Finding the pressure at which ZrHfO4 (P4/mmm) has the desired lattice parameter a

The task is to find the pressure that gives ZrHfO4 (P4/mmm) a lattice parameter a of 3.5754 Å within 0.0020 Å. Each run is a PET-MAD-S 1.6 calculation in UPET 0.3.1. Runs are restricted to the following settings: 0, 2, 4 and 8 GPa.

The first run, at 0 GPa, gives 3.5840 Å. So far the value is too high. The next setting follows from the fact that pressure usually shortens the lattice parameters, which points to 4 GPa. Its result is 3.5661 Å.

From the last two runs, a linear estimate lands at about 1.9 GPa. At 2 GPa, the closest setting available, the result is 3.5749 Å. With this result inside the tolerance, the search is complete after three runs.

All runs mentioned so far are collected below in the order they were run.

```
pressure (GPa)	a (Å)
0	3.5840
4	3.5661
2	3.5749
```